At which pressure does the volume per atom of Re (hcp) reach 14.338 Å³, within 0.020 Å³? Calculations with EAM in LAMMPS are used to find out. For this, the options are 0, 2.5, 5 and 10 GPa, with nothing outside that list.

The search opens with a run at 0 GPa. The result is 14.709 Å³.

So far the result is too high, and pressure lowers the volume per atom. That points to 2.5 GPa, and the run there gives 14.614 Å³.

A linear estimate from the last two runs points to about 9.8 GPa. The closest setting we can use is 10 GPa, and it gives 14.343 Å³.

Close enough to 14.338 Å³, so no further runs are needed.